**Screening crystals of three elements by minimum direct gap**

Using LDA in VASP, we calculate the minimum direct gap of 13 crystals of three elements one at a time until one reaches 3.36 eV, within 0.10 eV.

The table lists the volume per atom of every candidate, taken from earlier calculations.

```
candidate	structure	volume per atom (Å³)
Sc4GaN5	R-3m	10.6
LiMgAs	half-Heusler	18.8
HfTiO4	Pmc2_1	17.8
TiSi2O6	C222	15.5
NaZnAs	P4/nmm	19.1
MgSi2O4	Imma	10.3
K2SeO	P6_3mc	22.8
AlBN2	Cm	8.8
W2TeS3	P3m1	18.7
Y2Si2O7	C2/m	12.7
SnSiO3	Amm2	12.7
NaAg3S2	Fd-3m	18.1
MgGe2O4	Imma	11.2
```

Earlier results on crystals of three elements point to a trend: where the volume per atom is larger, the minimum direct gap is mostly smaller. This trend guides the choice.

First we calculate NaAg3S2, which gives a minimum direct gap of 1.02 eV. Too low. A smaller volume per atom should help, so we try MgSi2O4 (10.3 Å³) and get 1.95 eV. The value is too low. Next comes AlBN2, whose volume per atom of 8.8 Å³ is smaller, and it gives 3.43 eV. With this crystal the search is complete after three runs, since it is the one we are looking for.